Density of ScGaN2 (P4/mmm) as a function of share of N replaced by P

The question is which share of N replaced by P brings the density of ScGaN2 (P4/mmm) to 5.4 g/cm³, within 0.1 g/cm³. It is answered with MACE-MPA-0 in MACE. Values are available at 0, 25, 50, 75 and 100 %. Other settings have no entries.

Run 1 is at 50 %. The result is 4.5 g/cm³. Too low. A single run gives no direction, so we try 100 %. The result is 4.0 g/cm³. The last step led away from the target. We turn back and run at 25 %. This gives 4.9 g/cm³. Moving further in the same direction, we run at 0 %. This gives 5.5 g/cm³. This is close enough to 5.4 g/cm³. The search is complete. For exactly 5.4 g/cm³, interpolation between the runs gives about 4.2 %.